Target: a band gap of 1.328 eV within 0.100 eV, among 11 crystals that contain selenium. Each candidate was calculated individually with HSE06@PBE using GPAW. Structural relaxation was carried out beforehand with r2SCAN.

Each candidate is listed below with its mean atomic mass, which was available before the search.

| candidate | structure | mean atomic mass (u) |
|---|---|---|
| KGaSe2 | I-42d | 66.7 |
| Rb2Li2SeS | Pmm2 | 49.3 |
| ZnCd3HgTe4Se | C222 | 119.3 |
| Na4Mg2SeS3 | P1 | 31.6 |
| Mg3Cd3SeS5 | P3m1 | 54.1 |
| LiAsSe2 | C2/m | 60.0 |
| NaPSe2 | C2/m | 53.0 |
| Rb2Li2SeS | P2_1/m | 49.3 |
| NaLiTaNbSe6 | Amm2 | 77.8 |
| Rb2Se | antifluorite | 83.3 |
| ZnCd3TeSe3 | Amm2 | 95.9 |

Among crystals that contain selenium, a higher mean atomic mass has mostly gone with a smaller band gap in earlier results, and the selection was made accordingly.

1. The first candidate is Mg3Cd3SeS5, with a band gap of 2.074 eV.
2. Too high. Moving to a higher mean atomic mass, the next candidate is KGaSe2 (66.7 u), which yields 2.622 eV.
3. Contrary to the expected trend, the result for KGaSe2 is further from the target. The mean atomic mass is therefore not all that counts. Further candidates were calculated. Since the value exceeds the target, Rb2Se was taken next because of its higher mean atomic mass of 83.3 u. The result is 2.642 eV.
4. The result for Rb2Se moved away from the target, contrary to the rule of thumb, so the mean atomic mass alone does not determine the outcome. The search was continued. To lower the result, a candidate with a higher mean atomic mass was selected: ZnCd3HgTe4Se, with 119.3 u. It gives 1.021 eV.
5. Since the value falls short of the target, ZnCd3TeSe3 was taken next because of its lower mean atomic mass of 95.9 u. The result is 1.364 eV.

This crystal meets the criterion, and the search stops here.